Our task concerns GaP (zinc blende). We look for the thickness of a film with (110) faces at which its electron affinity is 3.919 eV, within 0.006 eV. The calculations use HSE06@PBE and run in GPAW. All structures had been relaxed in advance. That relaxation used PBE, a different method. Keep in mind that only a few settings are available. They are 3.9, 7.8, 11.7 and 15.6 Å.

Let us start with 3.9 Å. The result is 3.445 eV.

A result that is too low at the outermost setting leaves only one direction open. The subsequent run therefore used 11.7 Å, for which the value was 3.900 eV.

The direction was correct, but the step was too small. So we try 15.6 Å. The result is 3.915 eV.

This result is within the tolerance. No more runs are needed.

For reference, the following table collects all the runs in the order we made them.

```
thickness (Å)  electron affinity (eV)
3.9                             3.445
11.7                            3.900
15.6                            3.915
```